Looking for a target maximum atomic spin moment among crystals that contain chromium

Goal: among 16 crystals that contain chromium, find one whose maximum atomic spin moment is 2.979 μB, allowing 0.060 μB either way. We run PBE in VASP for one candidate at a time. For each candidate, the mean nearest-neighbour distance is already known from earlier calculations:

| candidate | structure | mean nearest-neighbour distance (Å) |
|---|---|---|
| Ta2NbCrN4 | P3m1 | 1.9535 |
| TiCrN2 | P4/mmm | 2.0906 |
| KCrS2 | R-3m | 2.6229 |
| Ti6CrSiC4 | P-6m2 | 2.2158 |
| TiCrCN | Pmmm | 2.0881 |
| TaNbCr2O8 | C222 | 1.9914 |
| CrAgTe2 | R3m | 2.7432 |
| CrSe | zinc blende | 2.5155 |
| CrN | I4/mmm | 2.0596 |
| Pr2VCrO6 | P4/mmm | 2.0918 |
| TiV2CrO8 | C2/m | 1.7744 |
| CrB2 | P6/mmm | 1.9010 |
| Li2VCrO4 | C2/m | 2.0282 |
| CrBiPO | P4/nmm | 2.3421 |
| Zr2HfCrN4 | R3m | 2.2103 |
| MgCr4Se8 | R3m | 2.5279 |

Earlier results for crystals that contain chromium show that those with a larger mean nearest-neighbour distance mostly have a larger maximum atomic spin moment. We use that to pick the next candidate.

Our first calculation is for Li2VCrO4. The result is 2.592 μB. To bring the value up, we choose a crystal with a larger mean nearest-neighbour distance, namely Zr2HfCrN4 (2.2103 Å). The result is 2.090 μB. Zr2HfCrN4 does not follow the rule of thumb: its result moved away from the target. So the mean nearest-neighbour distance is not everything, and we continue. Since that falls short, we go for a larger mean nearest-neighbour distance. KCrS2, with a mean nearest-neighbour distance of 2.6229 Å, gives 2.952 μB. This crystal meets the target of 2.979 μB within the tolerance, and the search ends.